Calculations with PET-OMat-S, performed in UPET 0.3.1, are used to determine the biaxial strain in the (0001) plane at which CaYMg4 (P-6m2) attains a density of 2.351 g/cm³, within 0.005 g/cm³. Calculations can be carried out only at the following settings: -1.6, -0.8, 0, +0.8 and +1.6 %.

A first calculation at 0 % gives a value of 2.323 g/cm³.

At this stage the result was too low. It is known that stretching a crystal usually lowers its density. Accordingly, the search moved to -1.6 %, where the calculated value was 2.374 g/cm³.

A linear estimate from the last two runs places the target near -0.88 %. The closest available setting is -0.8 %, which gives 2.348 g/cm³.

This satisfies the tolerance. In total the search comprised three runs.